This entry determines, by calculations with r2SCAN in VASP, the share of Si replaced by C that brings the density of Si (P6_3/mmc) to 3.49 g/cm³ within 0.06 g/cm³. Runs can be performed only at 0, 25, 50, 75 and 100 %.

Starting at 25 %, one obtains 2.69 g/cm³. With the value too low and only one run available, the direction is unknown, and a second run at 0 % returns 2.32 g/cm³. Drawing a straight line through the two latest results gives roughly 79 %. The run is made at 75 %, the nearest available, and returns 3.29 g/cm³. The straight line through the two most recent results meets the target at about 90 %. The nearest possible setting is 100 %, and it gives 3.52 g/cm³. That result lies within the tolerance, and the search is complete.